Dependence of the volume per atom of ZnTe (zinc blende) on pressure

The pressure required for the volume per atom of ZnTe (zinc blende) to reach 27.23 Å³, within a tolerance of 0.10 Å³, is located by a series of PBEsol runs in VASP 6.6.1. Runs could be performed at 0, 1.5, 3 and 4.5 GPa only.

At 0 GPa, a value of 27.94 Å³ is obtained. The value obtained so far was too high. Since pressure lowers the volume per atom, the search was moved to 3 GPa, where 26.52 Å³ was obtained.

A linear estimate from the last two runs places the target near 1.5 GPa, so the closest available setting, 1.5 GPa, is used next and yields 27.18 Å³. The target of 27.23 Å³ is thus met at 1.5 GPa, with 27.18 Å³, after three runs.